At what share of As replaced by P does the volume per atom of GaAlAs2 (Pmc2_1) reach 20.9 Å³, to within 0.1 Å³? We answer this with PBEsol calculations in VASP 6.6.1. Since calculations could be done at 0, 25, 50, 75 and 100 % only, the question must be answered among these values.

The search opens with a run at 50 %, which gives 21.5 Å³. We are above the target, but one result is not enough to fix the direction. A run at 100 % gives 20.3 Å³.

A linear estimate based on the last two results gives about 75 %. The closest setting available is 75 %, and there the result is 20.9 Å³. This lies within the tolerance, so 20.9 Å³ counts as reached after three runs in total.

All of the calculations mentioned so far appear below, listed in the order in which they were run.

```
share replaced (%)  volume per atom (Å³)
50                                  21.5
100                                 20.3
75                                  20.9
```